We seek the biaxial strain in the (001) plane at which LuYGa2In4 (Pmm2) has a mean nearest-neighbour distance of 3.1190 Å. A deviation of 0.0010 Å is accepted. The mean nearest-neighbour distance is calculated with vdW-DF-C09, using SIESTA. Runs are possible at 0, +1, +2 and +3 %, and at no other setting.

The first setting is 0 %. It gives 3.0978 Å. So far the result is too low. It is known that stretching a crystal usually moves its atoms apart. The search therefore moves to +1 %. The value there is 3.1088 Å. On a linear estimate, the target lies at about +1.9 %. The nearest setting we can use is +2 %. There the value is 3.1155 Å. The last step went the right way, but not far enough. The next run is at +3 %, further on. It gives 3.1193 Å. This lies within the tolerance of the target, so the search ends.